This entry follows a search through 17 crystals of space group R3m for a transverse speed of sound of 3.3 km/s, within 0.1 km/s. Each candidate is calculated in turn with PET-MAD-S 1.6, using UPET. The table below gives the known mean atomic mass of each candidate.

| candidate | mean atomic mass (u) |
|---|---|
| HfWSiC | 100.61 |
| VInC2 | 47.45 |
| AlGa4As3N2 | 55.87 |
| GaIn4As2N3 | 72.09 |
| Ti2Si3C5 | 24.00 |
| Si3Ge4Sn3 | 73.09 |
| Si5Ge5Sn2C2 | 54.64 |
| Si9C | 26.48 |
| AlB6P7 | 22.05 |
| NaLaTeSe | 92.12 |
| Zr2Si3GeN8 | 32.24 |
| BaHfBiP | 138.94 |
| Zr4SeS7 | 55.69 |
| Al3GaSbAs3 | 62.15 |
| TiNb3WC5 | 57.05 |
| Al4Cd2Se7S | 65.54 |
| NbVSiC | 45.99 |

Since earlier results for crystals of space group R3m show a higher mean atomic mass mostly going with a lower transverse speed of sound, the search follows that pattern when choosing candidates. We start with Al3GaSbAs3, which gives 2.9 km/s. Since that is too low, we pick Si5Ge5Sn2C2, whose mean atomic mass is lower at 54.64 u. Its result is 3.2 km/s. That matches the target of 3.3 km/s, so the search ends here.